Among 8 crystals that contain boron, which one reaches a shear modulus of 390 GPa, within 10 GPa? We calculate the shear modulus with PBE in SIESTA 5.4.2, candidate by candidate.

For each candidate, earlier calculations provide the formation energy. These values are collected below.

```
candidate          formation energy (eV/atom)
B2PN (P3m1)                            −0.364
BP (wurtzite)                          −0.421
BP (zinc blende)                       −0.433
Al2GaBAs4 (P-42m)                      −0.229
BN (wurtzite)                          −1.440
BN (zinc blende)                       −1.438
InBAsP (Pmm2)                           0.112
Sc3InB (Pm-3m)                         −0.433
```

Earlier results on crystals that contain boron help here. Where the formation energy is higher, the shear modulus is mostly lower. The next candidate is chosen on this basis.

We calculate Al2GaBAs4 first. Its shear modulus is 49 GPa. The last result is too low. So the next candidate has a lower formation energy: BN (wurtzite), at −1.440 eV/atom. It gives 383 GPa. That crystal meets the target of 390 GPa. The search ends after two runs.